Our goal here: a mean nearest-neighbour distance of 2.659 Å for CdRh2Pb3 (Fmm2), within 0.010 Å, by choosing the right share of Pb replaced by Ge. All runs are done with SevenNet-0 in SevenNet. Runs can only be done at the following settings: 0, 33.3, 66.7 and 100 %.

The first run, at 33.3 %, gives 2.753 Å. Since the value is too high and one run gives no direction, we try 0 % next, which gives 2.855 Å. The linear estimate from the last two runs is about 64 %. At 66.7 %, the nearest available setting, we get 2.658 Å. That falls within the tolerance, so the search is finished.